Screening crystals that contain zinc for a target band gap

Task: among 12 crystals that contain zinc, find one with a band gap of 1.05 eV ± 0.10 eV. Each candidate is calculated separately with LDA in CP2K. The mean atomic mass of each candidate is already known:

```
candidate                 mean atomic mass (u)
Zn2SbI (P3m1)                            94.86
ZnGa2S4 (I-4)                            47.58
ZnHgTeSe (Pmm2)                         118.14
MgZnGeS4 (Imma)                          41.51
Zn2CdSe3 (Imm2)                          80.01
Mg3ZnS4 (P-43m)                          33.32
Zn6Te2SeS3 (Pmm2)                        68.55
Mg5ZnSe6 (C2/m)                          55.06
KZnF3 (cubic perovskite)                 32.29
ZnSnP2 (P-4m2)                           61.51
LaZnNi (P-62m)                           87.66
Zn7SeS6 (Imm2)                           52.07
```

Guide for the choice: in earlier results for crystals that contain zinc, the band gap was mostly smaller where the mean atomic mass was higher.

We start with KZnF3 and obtain 3.67 eV. The result is above the target. We move to a higher mean atomic mass and take LaZnNi (87.66 u), which gives 0.00 eV. A straight line through the last two results gives a target mean atomic mass of about 71.82 u. Zn6Te2SeS3, at 68.55 u, is the closest one left and yields 1.08 eV. This crystal matches the target value 1.05 eV, so the search stops after three runs.